This search uses PBEsol in the unnamed code to calculate the electronic permittivity of 12 crystals that contain hydrogen, one at a time, until one comes to 4.38 within 0.20.

The table below shows each candidate's band gap, as found in earlier calculations.

```
candidate	structure	band gap (eV)
NaH	rock salt	3.61
La2HSeSF	P3m1	1.71
Cs2AsPH4O8	Pm	4.35
LiCuHBr	P3m1	0.90
La2YH6F3	R-3m	2.11
KH	rock salt	3.25
Na3LiH4	Pm-3m	3.39
NaLi3H8N4	C2	2.59
Li2H6SeSO10	P1	4.08
LuHO2	Pmn2_1	4.38
K2MgH4	I4/mmm	3.34
LaH2F	P6/mmm	2.30
```

In earlier results for crystals that contain hydrogen, a lower electronic permittivity mostly came with a larger band gap, so the band gap serves as a guide. We start with NaH. Its electronic permittivity comes out at 3.25. That is too low, so a crystal with a smaller band gap is next: KH, whose band gap is 3.25 eV. It gives 2.84. Here the rule of thumb fails: KH lands further from the target. Band gap is clearly only part of the picture. The search continues. Since the value falls short, we turn to LaH2F, with a smaller band gap of 2.30 eV. The result is 3.97. A linear estimate from the last two results points to a band gap of about 1.96 eV. The closest remaining candidate is La2YH6F3 (2.11 eV), which gives 4.25. That is a match, which ends the search after four runs.